**Matching a target band gap within crystals with the wurtzite structure**

Problem: which of 8 crystals with the wurtzite structure has a band gap of 4.166 eV, within 0.050 eV? The band gap is calculated with WC in FLEUR, one candidate at a time. All structures come from an earlier relaxation with r2SCAN, a different method.

Each candidate's mean atomic mass is listed here:

| candidate | mean atomic mass (u) |
|---|---|
| BP | 20.89 |
| GaP | 50.35 |
| ZnSe | 72.18 |
| SnC | 65.36 |
| AlSb | 74.37 |
| AlN | 20.49 |
| InSb | 118.29 |
| GaSb | 95.74 |

For crystals with the wurtzite structure, earlier results suggest that a higher mean atomic mass mostly comes with a smaller band gap. The candidates are picked with this in mind. Candidate one, SnC, has a band gap of 0.872 eV. To bring the value up, AlN is taken next, since its mean atomic mass is lower (20.49 u). The result is 4.183 eV. Match found. The search is complete after two runs.